## Screening crystals of four elements for a crystal with a given mean nearest-neighbour distance

This section identifies a crystal among 10 crystals of four elements whose mean nearest-neighbour distance equals 2.1092 Å within 0.0200 Å. Each candidate is calculated in turn with optB88-vdW in CP2K.

We list the known mean atomic mass of the candidates below.

| candidate | mean atomic mass (u) |
|---|---|
| Si4Ge2SnC3 (Cm) | 41.23 |
| AlCu2BS4 (I-4) | 36.64 |
| Sc2Al3GaN6 (Cm) | 27.05 |
| Al3AsSeS2 (Cm) | 42.71 |
| AlInAsP (R3m) | 61.92 |
| SnGeSiC (Pmm2) | 57.86 |
| Sc2AlInN4 (P3m1) | 35.97 |
| Sr2TiSnO6 (I4/m) | 43.78 |
| Zn2Cd2TeS3 (R3m) | 72.42 |
| GaBSbP (R3m) | 58.32 |

In earlier results for crystals of four elements, crystals with a higher mean atomic mass mostly show a larger mean nearest-neighbour distance. The search relies on this trend.

GaBSbP comes first, with a calculated mean nearest-neighbour distance of 2.2174 Å. The result lies above the target, which points to Sr2TiSnO6 with its lower mean atomic mass of 43.78 u. It yields 2.1150 Å. This makes it the crystal sought, and the search stops here.